The question is at which biaxial strain in the (001) plane the in-plane stress of ZrNi4As2 (P4_2/mnm) reaches 2.149 GPa, within 0.400 GPa. We answer it with PET-MAD-S 1.6 calculations in UPET. Only -2, -1, +1 and +2 % are possible settings for a run here.

The first calculation is at +2 %, and it gives 3.693 GPa. The value so far is too high. Since more stretching needs more tensile stress, the next setting to try is -1 %, and it gives -2.112 GPa.

From the last two runs, a straight line gives about +1.2 %. Closest available is +1 %, which gives 1.937 GPa. The result matches 2.149 GPa within the tolerance, which ends the search after three runs.